Control of the mean nearest-neighbour distance of Au2PbSbP (Amm2) through the biaxial strain in the (001) plane

The aim was a mean nearest-neighbour distance of 2.551 Å for Au2PbSbP (Amm2), within 0.002 Å, by varying the biaxial strain in the (001) plane. Calculations used PBE in VASP. Only 0, +1.5, +3 and +4.5 % are available as settings for the runs.

The first run, at 0 %, gives 2.524 Å.
The current result is too low. Because stretching a crystal usually moves its atoms apart, the search moved to +3 %, which gave 2.544 Å.
A straight line through the last two runs points to about +4.1 %. The run at +4.5 %, the nearest setting, gives 2.555 Å.
Neither +3 % nor +4.5 % gives a result within the tolerance, although the two settings are neighbours and the target of 2.551 Å lies between their results. The best result is 2.555 Å, for +4.5 %. A straight line through both results reaches the target at roughly +4.0 %.